The search looks for the biaxial strain in the (001) plane that brings the mean nearest-neighbour distance of SiGe (Iba2) to 2.3785 Å within 0.0010 Å, using Tersoff calculations in LAMMPS. The available settings are 0, +1.2, +2.4 and +3.6 %. Runs at other settings are not possible.

A first run at 0 % yields 2.3567 Å. The current value is too low. Since stretching a crystal usually moves its atoms apart, the next run uses +1.2 %, which gives 2.3631 Å. The last two runs give a linear estimate of about +4.1 %, so the next run is at +3.6 %, the nearest available setting. It gives 2.3789 Å. The tolerance is met, which completes the search after three runs.